Which of the crystals of four elements reaches a given volume per atom

To find a crystal with a volume per atom of 14.61 Å³, within 0.40 Å³, candidates from a set of 11 crystals of four elements are calculated one by one. The calculations use GFN1-xTB in tblite.

The search uses the mean atomic mass of each candidate, already known and given in this table.

```
candidate    structure  mean atomic mass (u)
GaIn3As3N          R3m                  81.6
NbSi4Ge2C3        P3m1                  38.7
Al2Ga3InAs6         Cm                  69.0
Ga2In2AsN3          Pm                  60.8
WMo3TeS7          P3m1                  68.6
GaB3P2N2          Imm2                  24.0
GaIn3As3P          R3m                  83.7
Al5GaAs3P3          Cm                  43.5
GaIn3AsN3         Amm2                  66.4
ZrSi3Ge3C         P3m1                  50.7
AlGaIn2P4         Pmm2                  56.3
```

Earlier results for crystals of four elements show that those with a higher mean atomic mass mostly have a larger volume per atom. This guides the choice of candidates.

1. The first candidate is GaB3P2N2, and its volume per atom comes out as 14.02 Å³.
2. That is below the target. The next candidate therefore has a higher mean atomic mass: Al5GaAs3P3, at 43.5 u, which gives 21.67 Å³.
3. To bring the result down, the search picks a crystal with a lower mean atomic mass: NbSi4Ge2C3 (38.7 u). It gives 14.52 Å³.

This is the crystal that was looked for, found after three runs.